This section searches for the biaxial strain in the (0001) plane that brings the mean nearest-neighbour distance of W4SeS7 (R3m) to 2.4152 Å, to within 0.0006 Å, using PBE+D3(BJ) calculations in the unnamed plane-wave code. Runs are possible at -1, -0.5, 0, +0.5 and +1 %, and not at any setting in between.

The result of the first run, at +0.5 %, is 2.4211 Å. It is known that stretching a crystal usually moves its atoms apart. As the value obtained so far is too high, the search moves to 0 %, and the result there is 2.4180 Å. Following a straight line through the last two runs, the target lies near -0.45 %. The next run uses -0.5 %, the nearest setting, and gives 2.4149 Å. Since this falls within the tolerance, the search is complete after three runs.